For VAl3 (I4/mmm), we look for the biaxial strain in the (001) plane at which the volume per atom equals 15.5 Å³ within 0.1 Å³. Each run uses PW91 in SIESTA. The calculations cover only the settings 0, +1, +2 and +3 %.

We start the search at 0 %, which gives 14.8 Å³. The value so far is too low. Since stretching a crystal usually gives it more volume, the next run moves to +2 %, which gives 15.3 Å³. A straight line through the two latest runs meets the target near +2.8 %. The closest setting on offer is +3 %. It returns 15.6 Å³. With this value inside the tolerance, the search stops. It takes three runs in all.